Tuning the mean nearest-neighbour distance of MgGeN2 (R-3m) by strain along [0001] under uniaxial stress

The target is a mean nearest-neighbour distance of 2.0757 Å for MgGeN2 (R-3m), within 0.0008 Å. We calculate with PET-MAD-S 1.6 in UPET to locate the strain along [0001] under uniaxial stress that gives it. Runs are available at -1.6, -0.8, 0, +0.8 and +1.6 % and at no other setting.

We start at +1.6 % and obtain 2.0780 Å. With the value too high, the study turns to the side that the physics favours, because stretching a crystal usually moves its atoms apart. It runs +0.8 % and obtains 2.0741 Å. Between +0.8 % and +1.6 %, two adjacent settings, the result passes through 2.0757 Å. Neither setting comes within the tolerance, and the search ends here. +0.8 % lies closest with 2.0741 Å. A straight line through both results meets the target at about +1.13 %.